**Finding a crystal with the wanted density among crystals of four elements**

Out of 10 crystals of four elements, I wanted one whose density came to 5.505 g/cm³ within 0.200 g/cm³. I ran r2SCAN calculations in VASP, one candidate after another. The mean atomic mass of each candidate was already known and is listed below.

| candidate | structure | mean atomic mass (u) |
|---|---|---|
| Cs3RbGa4S8 | C2 | 63.7 |
| SrAgHS | P4/nmm | 57.1 |
| In5AsP3N | R3m | 75.6 |
| CuPdSnBi | P3m1 | 124.4 |
| Hf2NbNiSi4 | Pm | 77.6 |
| Co2NiRu2Si10 | R3m | 44.0 |
| Sc3Al2BN6 | P3m1 | 23.6 |
| CoNi2RuSi8 | R-3m | 41.8 |
| Nb2SbAsO10 | Pm | 38.7 |
| In4B4Sb5As3 | Pmm2 | 83.5 |

Among crystals of four elements, earlier results showed mean atomic mass and density mostly rising together: a higher mean atomic mass usually meant a higher density. This guided the choice. I started with Hf2NbNiSi4, which gave 8.199 g/cm³. The result was above the target, so the next candidate needed a lower mean atomic mass. I chose Nb2SbAsO10 (38.7 u), which gave 4.965 g/cm³. A straight line through the last two results put the target at a mean atomic mass of about 45.2 u. Of the crystals left, Co2NiRu2Si10 came nearest (44.0 u), and it gave 5.410 g/cm³. That was within the tolerance of the target, so this crystal was the one I was looking for.